**Finding the strain along [010] under uniaxial stress that gives ZnBi2O6 (Pmn2_1) a chosen volume per atom**

This section searches for the strain along [010] under uniaxial stress that brings the volume per atom of ZnBi2O6 (Pmn2_1) to 14.069 Å³, to within 0.020 Å³, using MACE-MPA-0 calculations in MACE. For this question the available settings are -2.4, -1.2, 0 and +1.2 %. No other values can be computed.

The result of the first run, at 0 %, is 14.122 Å³.

Here the value is too high, and stretching a crystal usually gives it more volume. This points to -2.4 % as the next setting, which yields 13.957 Å³.

The last two results, joined by a straight line, reach the target at about -0.8 %. A run at -1.2 %, the nearest setting, gives 14.038 Å³.

The search ends without a match. The target, 14.069 Å³, lies between the results of the neighbouring settings -1.2 % and 0 %, and both miss it by more than the tolerance. The nearest is -1.2 % at 14.038 Å³, and linear interpolation places the target near -0.8 %.